Which of 11 films with (010) faces that contain sulfur has an ionisation energy of 4.7 eV, within 0.1 eV? Candidates are calculated one at a time with PBEsol in GPAW.

Mean nearest-neighbour distances for each candidate, from earlier calculations:

| candidate | crystal structure | film | mean nearest-neighbour distance (Å) |
|---|---|---|---|
| AlGa2InS6(010) | Cm | 7.4 Å | 2.278 |
| Sn2Pb3S5(010) | C2/m | 5.8 Å | 2.603 |
| Ge4Te2SeS(010) | Cm | 8.0 Å | 2.569 |
| Ga2SeS2(010) | Cc | 9.8 Å | 2.309 |
| InBiS3(010) | P2_1/m | 7.7 Å | 2.500 |
| Cs2HfS3(010) | P2_1/m | 3.9 Å | 2.713 |
| Zn2CdHgS4(010) | Cm | 3.9 Å | 2.296 |
| Zn2BeSeS2(010) | Imm2 | 16.7 Å | 2.186 |
| GaInS3(010) | Cc | 10.0 Å | 2.286 |
| Li2Ga2Se3S(010) | Cm | 9.8 Å | 2.354 |
| Pb6SeS5(010) | C2/m | 12.6 Å | 2.758 |

Guiding the choice: in earlier results for films with (010) faces that contain sulfur, those with a larger mean nearest-neighbour distance mostly had a lower ionisation energy.

First candidate: Li2Ga2Se3S(010), with an ionisation energy of 5.5 eV.

With the value too high, Sn2Pb3S5(010) comes next for its larger mean nearest-neighbour distance of 2.603 Å, and it gives 4.3 eV.

The two most recent results, joined by a straight line, point to a mean nearest-neighbour distance of roughly 2.520 Å. InBiS3(010), with 2.500 Å, is the nearest remaining candidate, and its calculation gave 5.7 eV.

The linear estimate from the last two results is a mean nearest-neighbour distance of about 2.574 Å. Of the crystals left, Ge4Te2SeS(010), at 2.569 Å, is nearest, and it gives 4.7 eV.

Close enough to 4.7 eV. This crystal is the one, found after four runs.